Task: among 8 crystals that contain rubidium, find one with a minimum direct gap of 2.09 eV ± 0.10 eV. Each candidate is calculated separately with r2SCAN in VASP 6.6.1. The mean atomic mass of each candidate, known beforehand, is listed below.

```json
[
  {"candidate": "CsRbZrF6", "structure": "P-3m1", "mean atomic mass (u)": 47.1},
  {"candidate": "RbTaN2", "structure": "R-3m", "mean atomic mass (u)": 73.6},
  {"candidate": "Rb5NaSe3", "structure": "P-62m", "mean atomic mass (u)": 76.4},
  {"candidate": "RbSn2P3O12", "structure": "R-3", "mean atomic mass (u)": 33.8},
  {"candidate": "CsRbH2", "structure": "P4/mmm", "mean atomic mass (u)": 55.1},
  {"candidate": "RbSe3Br", "structure": "R3m", "mean atomic mass (u)": 80.5},
  {"candidate": "Rb2SnCl6", "structure": "Fm-3m", "mean atomic mass (u)": 55.8},
  {"candidate": "CsRbPdBr5F", "structure": "Imm2", "mean atomic mass (u)": 82.6}
]
```

Earlier results for crystals that contain rubidium show that those with a higher mean atomic mass mostly have a smaller minimum direct gap. This guides the choice of candidates.

First run: RbSe3Br, giving 1.31 eV. Since that is too low, RbTaN2, with a lower mean atomic mass of 73.6 u, is next. Result: 2.10 eV. That is the crystal sought. Search complete after two runs.